In this part we want to find which of 8 crystals that contain gallium has a formation energy of −0.274 eV/atom, within 0.010 eV/atom. The formation energy is calculated for one candidate at a time with PBEsol in VASP.

Here is the mean atomic mass of each candidate, which is known before the search starts.

```
candidate      structure  mean atomic mass (u)
ScGaCu2O4           Imm2                 38.22
GaCuPtAs            P3m1                100.82
Ba4AlGa3Si4H4       P3m1                 56.37
Al6GaAs6N             Cm                 49.65
GaIn2FeSe6         P-6m2                 82.90
AlGa4Bi5             I-4                135.08
GaNi2As           Pmc2_1                 65.51
Ga3InSb2P2          Fmm2                 78.68
```

Previous results for crystals that contain gallium suggest that the mean atomic mass and the formation energy tend to rise together: a higher mean atomic mass mostly means a higher formation energy. We let this guide our choice.

We started with GaIn2FeSe6, which gives −0.305 eV/atom.

This is too low, so next we tried a crystal with a higher mean atomic mass: GaCuPtAs, whose mean atomic mass is 100.82 u. It gives −0.268 eV/atom.

This crystal fits the target of −0.274 eV/atom, and the search ends after two runs.